Finding the share of K replaced by Na that gives K2BaSnO4 (C2/m) a chosen mean nearest-neighbour distance

Calculations with PBEsol in VASP are used to find out at which share of K replaced by Na the mean nearest-neighbour distance of K2BaSnO4 (C2/m) equals 2.312 Å, within 0.004 Å. Only the following settings are available for runs: 0, 25, 50, 75 and 100 %.

We begin at 50 % and obtain 2.256 Å.

Too low, but a single point says nothing about the slope. We therefore run at 100 %, which gives 2.229 Å.

Since the value moved the wrong way, the next setting is 0 %, on the other side. The result is 2.313 Å.

That is within the tolerance, and the search is complete.